Finding the pressure that gives ScH4NF4 (I4/mcm) a target density

Target: a density of 2.574 g/cm³ for ScH4NF4 (I4/mcm), within 0.010 g/cm³. The setting varied is pressure, and each run is carried out with r2SCAN+D3(BJ) in VASP. Calculations can be carried out only at 0, 2, 4 and 6 GPa, so any answer is restricted to these settings.

We start at 0 GPa, which gives 2.329 g/cm³. Because pressure raises the density and the current value is too low, the workflow selects 2 GPa as the next setting. It returns 2.427 g/cm³. The last step went the right way but not far enough, so the next run is at 4 GPa. It gives 2.509 g/cm³. A straight line through the last two runs reaches the target at about 5.6 GPa. The nearest available setting is 6 GPa, which gives 2.579 g/cm³. This lies within the tolerance, so the search ends.